## Searching over the thickness of a film with (11-20) faces to reach a target ionisation energy for ZnTe (wurtzite)

The task was to find the thickness of a film with (11-20) faces that brought the ionisation energy of ZnTe (wurtzite) to 5.66 eV, within 0.02 eV. Each run was a PBEsol calculation done in VASP. Before these calculations, the crystal structures had been relaxed with PBE. We could only run calculations at 4.4, 6.5, 8.7 and 10.9 Å, so we limited the search to these settings.

Our first run was at 8.7 Å. It gave 5.41 eV. The value was below the target, but a single run did not show the direction to move in. We tried 6.5 Å next and got 5.52 eV. The direction was right and the step too small. A run further on, at 4.4 Å, gave 5.67 eV. This was close enough. The setting 4.4 Å gave 5.67 eV, and the search was finished after three runs.